### Finding the biaxial strain in the (001) plane at which Mn3Co3Sn2 (Amm2) reaches a set volume per atom

For Mn3Co3Sn2 (Amm2), find the biaxial strain in the (001) plane at which the volume per atom comes to 13.542 Å³ within 0.020 Å³. Each run is a calculation with PBE in the unnamed code. At settings other than -3, -2, -1 and 0 %, no runs are possible.

Run one is made at 0 % and gives 13.837 Å³. Next step: -2 %, chosen because the value is too high and stretching a crystal usually gives it more volume. This run gives 13.531 Å³. This is within the tolerance, so the search ends here. By interpolation, the setting for exactly 13.542 Å³ is about -1.93 %.